The aim is to find the strain along [0001] under uniaxial stress at which Si2Ge (P3m1) has a minimum direct gap of 1.212 eV, within 0.006 eV. The runs were made with PBEsol in Quantum ESPRESSO. For this question the available settings are -1, 0, +1 and +2 %. No other values can be computed.

At 0 %, the first run yields 1.165 eV. With the result too low and only one point so far, a second run at +1 % is needed. It yields 1.209 eV. This meets the target of 1.212 eV within the tolerance, and no further runs are needed.